I want to find the thickness of a film with (11-20) faces at which CuRhO2 (R-3m) has a mean nearest-neighbour distance of 1.8494 Å, within 0.0009 Å. For this, I run PET-OMAD-S calculations in UPET. The protocol allows runs at 4.6, 6.1, 7.7 and 9.2 Å and at no other settings.

At 6.1 Å, the first calculation yields 1.8440 Å. With the value below the target and only one run done, I probe at 7.7 Å. The result is 1.8493 Å. With this the target is met, and I close the search after two runs.